Which of 10 crystals of four elements has a mean nearest-neighbour distance of 2.560 Å, within 0.020 Å? The mean nearest-neighbour distance is calculated with MACE-MPA-0 in MACE, one candidate at a time. The known mean atomic mass of the candidates is as follows.

| candidate | structure | mean atomic mass (u) |
|---|---|---|
| CdFe4P4S | I4/mmm | 49.17 |
| LiOsSn2O6 | Fm-3m | 53.06 |
| Sr3HfMoO7 | I4mm | 54.11 |
| CaHf2PbO6 | R3m | 70.03 |
| La2Ti2TeO5 | P4/mmm | 58.11 |
| SiGe2PbSe5 | Cm | 86.16 |
| SrMgTi2O6 | Fm-3m | 30.37 |
| YAlOs3Si | P6_3/mmc | 119.11 |
| SrCaTi2O6 | R3 | 31.94 |
| InBAsP | Pm | 57.88 |

In earlier results for crystals of four elements, the mean atomic mass and the mean nearest-neighbour distance mostly rise together. A higher mean atomic mass thus points to a larger mean nearest-neighbour distance. This guides the choice.

The search begins with SrMgTi2O6, which gives a mean nearest-neighbour distance of 2.109 Å. Since the result is too low, SiGe2PbSe5 comes next. Its mean atomic mass of 86.16 u is higher. The calculation gives 2.554 Å. This crystal meets the target of 2.560 Å. No more candidates need testing.